At what biaxial strain in the (0001) plane does Ti2Ta2VC5 (R-3m) reach a strain normal to the plane of -1.106 %, within 0.100 %? I worked it out with PET-MAD-S 1.6 calculations in UPET. I can only run the calculations at -1.5, -0.75, +0.75 and +1.5 %, so the answer has to come from one of those settings.

My first run was at -0.75 %, which gives 0.618 %. At this point the value is too high. Since a crystal that is stretched in a plane usually gets thinner across it, I moved to +0.75 %, which gave -0.600 %. A straight line through the last two runs reaches the target at about +1.37 %. The nearest setting I can use is +1.5 %, which gives -1.153 %. Since this is within the tolerance, I ended the search here.

I've put every run from above into the table below, in chronological order.

| strain (%) | normal strain (%) |
|---|---|
| -0.75 | 0.618 |
| 0.75 | -0.600 |
| 1.5 | -1.153 |